This search looked for the biaxial strain in the (0001) plane that gave NaNbSe2 (P6_3/mmc) a maximum zone-centre phonon frequency without LO shift of 275 cm⁻¹, within 1 cm⁻¹. The maximum zone-centre phonon frequency without LO shift was calculated with MACE-MPA-0, using MACE. For this question, the available settings were -2.4, -1.2, 0, +1.2 and +2.4 %, and each run used one of these values.

The first run, at +2.4 %, gave 261 cm⁻¹. Since the first run had been at the end of the available settings and its value was too low, the remaining candidates all lay on one side. Running 0 % next gave 275 cm⁻¹. This was within the tolerance of the target, so the search ended.